To find which of 15 crystals of space group R3m reaches a maximum zone-centre phonon frequency without LO shift of 905.6 cm⁻¹ within 30.0 cm⁻¹, the maximum zone-centre phonon frequency without LO shift is calculated for one candidate after another with PET-MAD-S 1.6 in UPET. Candidates and their bulk modulus, from prior calculations:

```
candidate    bulk modulus (GPa)
CuAgSn                       83
VInC2                       145
InBPN                       136
In3Au2Pd                     81
InBAsN                      118
Ga7AsP6                      76
WSiC2                       237
Zn3Hg2SeS4                   63
LiCuIBr                      29
Si7Ge3C4                    125
ZnCdTe2                      42
Al3B2As3P2                   91
WMoC                        298
Cd5Te2Se2S                   44
GeBi2Te2Se2                  36
```

For crystals of space group R3m, previous results link a higher bulk modulus to a higher maximum zone-centre phonon frequency without LO shift in most cases, which informs the next choice.

First calculated: Al3B2As3P2, at 728.4 cm⁻¹. Too low. The next choice is InBPN, whose bulk modulus is higher at 136 GPa. It yields 916.4 cm⁻¹. This is the crystal sought, and the search ends.